A target transverse speed of sound among crystals that contain lanthanum

Calculations with PBEsol in the unnamed plane-wave code are used to find which of 8 crystals that contain lanthanum has a transverse speed of sound of 2.623 km/s. Candidates are taken one by one, and a deviation of up to 0.040 km/s is accepted.

The mean atomic mass is already known for every candidate:

| candidate | structure | mean atomic mass (u) |
|---|---|---|
| La2CuAg | P4/mmm | 112.31 |
| KLaHfO4 | P4/nmm | 60.07 |
| LaH2 | fluorite | 46.98 |
| La2TaNbS8 | C2 | 67.35 |
| Ba2LaTaO6 | C2/m | 69.05 |
| LaGa2Ag3O6 | C2/m | 58.16 |
| NaLaTi2O6 | P4/mmm | 35.36 |
| Ca2LaRuO6 | R-3 | 41.61 |

For crystals that contain lanthanum, earlier results show that the transverse speed of sound is mostly lower where the mean atomic mass is higher. This helps in choosing which candidate to try.

The search starts with La2TaNbS8, which gives 2.397 km/s.

That is too low, so the next candidate has a lower mean atomic mass: KLaHfO4, with 60.07 u. It gives 2.614 km/s.

That matches the target of 2.623 km/s, so this is the crystal sought. The search stops here.